We determine, with PBEsol in VASP 6.6.1, the pressure at which WMo (Cmme) attains a lattice parameter b of 4.4180 Å to within 0.0030 Å. Calculations are available only at 0, 3, 6 and 12 GPa.

At 3 GPa, the result is 4.4333 Å. The result so far is too high. Given that pressure usually shortens the lattice parameters, 12 GPa is run next and yields 4.3925 Å. From a straight line through the last two points, the target lies near 6.4 GPa. The run at 6 GPa, closest to it, yields 4.4192 Å. With this result within tolerance, the search for 4.4180 Å ends.